**Which value of the biaxial strain in the plane normal to [001] brings ZrO2 (P4_2/nmc) to the wanted band gap**

My goal was a band gap of 3.84 eV for ZrO2 (P4_2/nmc), within 0.04 eV, by adjusting the biaxial strain in the plane normal to [001]. I did the calculations in the unnamed plane-wave code at the PBE level. I can't choose the setting freely. The runs can be done at -4.02, -1.39, 0, +0.38, +1.13 and +1.95 % and at no other values.

My first run, at 0 %, gave 4.04 eV. The value was above the target. Since a single run doesn't show the direction, I made a second one at +1.13 %, which gave 3.82 eV. This is close enough to 3.84 eV, and the search ended with that run.